This section describes a search among 10 crystals that contain nitrogen for a transverse speed of sound of 5.312 km/s (tolerance 0.100 km/s). Candidates were calculated sequentially with MACE-MPA-0+D3(BJ) in MACE.

The volume per atom of each candidate, as known from earlier calculations, is listed in the table below.

```
candidate,structure,volume per atom (Å³)
YAl2Ga4InN8,Cm,12.294
TaNb3N4O4,Cm,13.859
Y2Sc9GaN12,C2/m,11.648
ZrHfN2O,Cm,11.970
AlGaPN,P3m1,15.299
YSc2N3,Immm,12.387
ScInN2,Fd-3m,11.861
Al5GaN6,P31m,10.601
Ge2SnN4,P2_1/m,13.848
Zn2BrN,Pnma,18.066
```

Earlier results for crystals that contain nitrogen show that those with a larger volume per atom mostly have a lower transverse speed of sound, and this trend was used to guide the choice of candidates. The calculation for Zn2BrN, the first candidate, gives 1.991 km/s. As the result falls short of the target, we turned to YAl2Ga4InN8, whose volume per atom is smaller (12.294 Å³). The calculated value is 3.606 km/s. Since the result is too low, a candidate with a smaller volume per atom was selected, namely Al5GaN6 (10.601 Å³), which gives 5.332 km/s. This is the crystal sought, identified after three runs.